**Crystals of three elements: a search by volume per atom**

The question is which of 9 crystals of three elements has a volume per atom of 24.2 Å³, to within 0.4 Å³. To answer it, we calculate the volume per atom candidate by candidate, using r2SCAN in GPAW. Here is the mean atomic mass of each candidate, which is already known:

| candidate | mean atomic mass (u) |
|---|---|
| Mg2SeS (P-4m2) | 39.9 |
| ScCdAg2 (Heusler) | 93.3 |
| Pb2TeSe (Pm) | 155.2 |
| TiTaSi2 (P-6m2) | 71.2 |
| Cd2TeS (R-3m) | 96.1 |
| TiSiO4 (Pmc2_1) | 23.3 |
| TiWSi2 (Pmm2) | 72.0 |
| GeSe2O6 (P2_1/c) | 36.3 |
| Si5Sn2Pb (Cmm2) | 73.1 |

For crystals of three elements, a higher mean atomic mass mostly goes with a larger volume per atom, as earlier results show. That helps us decide which candidate to try.

Our first candidate, Pb2TeSe, gives 32.2 Å³. To bring the value down, we go to a crystal with a lower mean atomic mass: Cd2TeS, at 96.1 u. This gives 24.0 Å³. So the answer is Cd2TeS, with a value of 24.0 Å³. That took two runs in all.